The question is at which pressure the isotopically pure lattice thermal conductivity at 300 K of HfNiSn (half-Heusler) reaches 22.1 W/(m K), within 0.4 W/(m K). I answered it with PBEsol calculations in VASP 6.6.1. For reference, the setup only allows runs at 0, 4, 8 and 12 GPa.

The first run, at 0 GPa, gives 19.5 W/(m K). Since the first run used an extreme setting and its value was too low, the search can only move one way from there. The next run, with 4 GPa, gave 22.3 W/(m K). That sits within the tolerance of the target, so no further runs are needed. Total: two runs.